## Finding the share of Te replaced by Se that gives AlAgSiTe4 (I-4) a wanted band gap

We want the band gap of AlAgSiTe4 (I-4) to come to 0.91 eV, within 0.05 eV, by changing the share of Te replaced by Se. Calculations with PBEsol in VASP show when it does. Only the settings 0, 25, 50, 75 and 100 % are available for runs.

We start at 25 % and get 1.19 eV.
That is too high, and one run does not show which way to go, so we try 0 %. It gives 0.91 eV.
That is close enough to 0.91 eV, so we stop.